Calculations with PBE in GPAW were used to establish the strain along [001] under uniaxial stress at which RuAsP (Pmn2_1) attained a maximum zone-centre phonon frequency without LO shift of 447 cm⁻¹, with a tolerance of 1 cm⁻¹. The grid of settings comprised -2.25, -1.5, -0.75 and 0 % only.

The first run, at 0 %, gave 438 cm⁻¹.

A value that was too low came from the first run, which used an extreme setting. The remaining settings all lay on one side, so -0.75 % was taken next, with a result of 442 cm⁻¹.

A straight line through the last two runs reached the target at about -1.69 %. The nearest available setting was -1.5 %, which gave 447 cm⁻¹.

This met the target: at -1.5 %, the value was 447 cm⁻¹, after three runs in total.